# Tuning the lattice parameter c of Sb (R-3m) through the pressure

The aim of this part of the work was to locate the pressure for which the lattice parameter c of Sb (R-3m) equals 11.5923 Å within a tolerance of 0.0200 Å. The calculations were carried out with PET-MAD-S 1.6 in UPET. Since runs are possible only at 0, 0.5, 1 and 2 GPa, the answer is restricted to these values.

Starting at 0 GPa, we obtain 11.8112 Å. It is known that pressure usually shortens the lattice parameters. As the current result was too high, this pointed to 0.5 GPa as the next setting, and the run there gave 11.6913 Å. Drawing a straight line through the last two points suggests that the target is reached at roughly 0.91 GPa. At the nearest available setting, 1 GPa, the calculation yields 11.5852 Å. The result is thus within the tolerance, and the search concluded after three runs in total.